# A search among films that contain cadmium for a prescribed ionisation energy

Sequential PBEsol calculations in the unnamed plane-wave code are used to identify, among 13 films that contain cadmium, a crystal with an ionisation energy of 6.150 eV within 0.050 eV. For each candidate, the band gap is available from earlier calculations and is given in the table below.

```json
[
  {"candidate": "ZnCd2Te3(100)", "crystal structure": "Imm2", "film": "4.5 Å", "band gap (eV)": 2.089},
  {"candidate": "ZnCd2S3(100)", "crystal structure": "C2", "film": "6.0 Å", "band gap (eV)": 1.923},
  {"candidate": "CdGeAsP(11-20)", "crystal structure": "R3m", "film": "8.1 Å", "band gap (eV)": 0.203},
  {"candidate": "Cd3SeS2(100)", "crystal structure": "Imm2", "film": "4.2 Å", "band gap (eV)": 2.021},
  {"candidate": "Zn2CdSe3(10-10)", "crystal structure": "P6_3mc", "film": "10.6 Å", "band gap (eV)": 1.317},
  {"candidate": "Cd4Se3S(010)", "crystal structure": "Cm", "film": "10.6 Å", "band gap (eV)": 1.460},
  {"candidate": "CdSiBi2(110)", "crystal structure": "I-42d", "film": "4.6 Å", "band gap (eV)": 0.411},
  {"candidate": "CdHClO(11-20)", "crystal structure": "P6_3mc", "film": "7.3 Å", "band gap (eV)": 3.007},
  {"candidate": "CdPbSeS(11-20)", "crystal structure": "R3m", "film": "10.4 Å", "band gap (eV)": 1.532},
  {"candidate": "MgZn2CdS4(11-20)", "crystal structure": "P3m1", "film": "5.9 Å", "band gap (eV)": 2.533},
  {"candidate": "CdCN2(11-20)", "crystal structure": "R-3m", "film": "12.3 Å", "band gap (eV)": 2.179},
  {"candidate": "Mg2CdSeS2(010)", "crystal structure": "Cmc2_1", "film": "3.6 Å", "band gap (eV)": 2.933},
  {"candidate": "Cd4HgTe5(100)", "crystal structure": "I-4", "film": "15.4 Å", "band gap (eV)": 0.753}
]
```

Among films that contain cadmium, previous calculations indicate that those with a larger band gap mostly have a higher ionisation energy, which is used to select the next candidate.

Starting with CdPbSeS(11-20), the ionisation energy is 5.207 eV. The result is too low. Next is a crystal with a larger band gap: Mg2CdSeS2(010), with 2.933 eV. It gives 6.151 eV. The crystal therefore matches the target of 6.150 eV within tolerance, after two runs.